## Finding the biaxial strain in the (010) plane that gives Ge2TeSe (Cm) a target mean nearest-neighbour distance

The task is to find the biaxial strain in the (010) plane at which the mean nearest-neighbour distance of Ge2TeSe (Cm) reaches 2.674 Å, within 0.001 Å. Each run is an r2SCAN calculation in GPAW. The workflow accepts -2, -1, 0, +1 and +2 % as settings and no others.

A first calculation at -2 % gives 2.648 Å. 0 % is chosen next because the value is too low and stretching a crystal usually moves its atoms apart. The calculation returns 2.664 Å. From the last two runs, a linear estimate places the target at about +1.2 %. At +1 %, the nearest setting available, the result is 2.669 Å. A straight line through the last two runs reaches the target at about +2.0 %. The nearest available setting is +2 %, which gives 2.674 Å. The result matches the target 2.674 Å within the tolerance, so no further runs are needed.

Each run mentioned so far is listed below, ordered by the time it was made.

| strain (%) | mean nearest-neighbour distance (Å) |
|---|---|
| -2 | 2.648 |
| 0 | 2.664 |
| 1 | 2.669 |
| 2 | 2.674 |